This example asks at which pressure the mean nearest-neighbour distance of NbCl3O (P4_2/mnm) equals 2.1795 Å, to within 0.0009 Å. We answer it by calculations in VASP with r2SCAN+D3(BJ). Calculations are available only at the following settings: 0, 1.5, 3 and 4.5 GPa.

Our starting point is 0 GPa, which gives 2.1862 Å. The value so far is too high. Since pressure usually brings the atoms closer together, the next setting should lie on the side this indicates, so we try 1.5 GPa. It gives 2.1797 Å. The search therefore ends after two runs, since the result is within the tolerance.